### Finding the shear strain between [100] and [001] that gives GaAlAs2 (P-4m2) a target minimum direct gap

This search looks for the shear strain between [100] and [001] that brings the minimum direct gap of GaAlAs2 (P-4m2) to 0.97 eV, to within 0.01 eV, using LDA calculations in CP2K. The workflow accepts 0, +1.8, +3.6 and +5.4 % as settings and no others.

Starting at +5.4 %, the run returns 0.86 eV. With the first run at an end of the range and its value too low, only one direction is left to explore. The workflow continues with +3.6 %: 0.97 eV. This is within the tolerance of the target, and the search ends after two runs.